PbCl2 (Pnma): the biaxial strain in the (010) plane required for a given mean nearest-neighbour distance

Calculations with r2SCAN in VASP 6.6.1 were used to find the biaxial strain in the (010) plane at which PbCl2 (Pnma) has a mean nearest-neighbour distance of 2.8554 Å, within 0.0004 Å. The settings at which runs are possible are limited to 0, +0.75, +1.5 and +2.25 %.

The first run, at +2.25 %, gave 2.8483 Å. Since the first run already used an extreme setting and its value came out too low, the search could only continue in one direction. The next run was made at +1.5 %, which gave 2.8523 Å.

The last two runs, joined by a straight line, reach the target at about +0.92 %. The run at +0.75 %, the nearest available setting, gave 2.8554 Å. This lies within the tolerance, and the search was stopped after three runs.

Below, each of the runs is listed in the order in which it was done.

```
strain (%)  mean nearest-neighbour distance (Å)
2.25                                     2.8483
1.5                                      2.8523
0.75                                     2.8554
```